Target: a volume per atom of 8.229 Å³, within 0.070 Å³, for NbB2 (P6/mmm). Setting varied: share of Nb replaced by V. Method: PET-OMAD-S in UPET 0.3.1. Calculations are available only at 0, 33.3, 66.7 and 100 %.

The first run, at 100 %, gives 7.662 Å³.

An extreme setting was tried first and returned a value below the target. The search continues on the one side left, with 66.7 %, which gives 8.210 Å³.

This matches the target within the tolerance. The search ends here, after two runs.